### Screening of crystals of space group P-3m1 for a target elastic constant C44

Calculations with PET-OMat-S in UPET are used to find, among 11 crystals of space group P-3m1, a crystal whose elastic constant C44 equals 67.24 GPa to within 8.00 GPa. Only one candidate is calculated at a time. Values of formation energy from earlier calculations are given below for all candidates.

<table>
<tr><th>candidate</th><th>formation energy (eV/atom)</th></tr>
<tr><td>MgPb2S3</td><td>−0.793</td></tr>
<tr><td>AlCo2Ge2</td><td>−0.300</td></tr>
<tr><td>LaMg2Ge2</td><td>−0.497</td></tr>
<tr><td>Al6Co2Ni</td><td>−0.348</td></tr>
<tr><td>Cu4AgS4</td><td>−0.160</td></tr>
<tr><td>Zr4In2CN</td><td>−0.934</td></tr>
<tr><td>ZrWN2</td><td>−0.796</td></tr>
<tr><td>Zr2InTe3</td><td>−0.608</td></tr>
<tr><td>NbMo5N6</td><td>−0.559</td></tr>
<tr><td>HfTi3AlN3</td><td>−1.453</td></tr>
<tr><td>CuAu3Sn4</td><td>−0.174</td></tr>
</table>

Candidates were chosen with reference to earlier results for crystals of space group P-3m1, which show that a higher formation energy mostly goes with a lower elastic constant C44.

The calculation for LaMg2Ge2, chosen as the first candidate, gives 27.41 GPa.

Since the value is too low, the search moves to a lower formation energy. For Zr2InTe3, with −0.608 eV/atom, 30.07 GPa is obtained.

This result is too low, so a crystal with a lower formation energy is taken next: MgPb2S3, with a formation energy of −0.793 eV/atom. It gives 41.50 GPa.

A crystal with a lower formation energy is required because the result lies below the target. Zr4In2CN, with a formation energy of −0.934 eV/atom, is calculated next and gives 65.84 GPa.

This is within the tolerance of the target, 67.24 GPa, and this crystal is therefore identified as the one sought. The search ended after four runs.